A wanted volume per atom for NiAsSe (P2_13), reached by changing the pressure

The volume per atom of NiAsSe (P2_13) should reach 14.932 Å³ within 0.090 Å³. The pressure is varied to find the point. Method: SevenNet-l3i5, program: SevenNet. The choice is limited to 0, 4, 8 and 16 GPa. Runs at other settings are not possible.

The first run is at 0 GPa. It gives 16.844 Å³. Pressure lowers the volume per atom. The value so far is too high. So 8 GPa is tried next. It gives 15.726 Å³. Drawing a straight line through the two latest runs points to about 13.7 GPa. So the next run is at 16 GPa, which gives 14.981 Å³. This is close enough. The search is complete after three runs.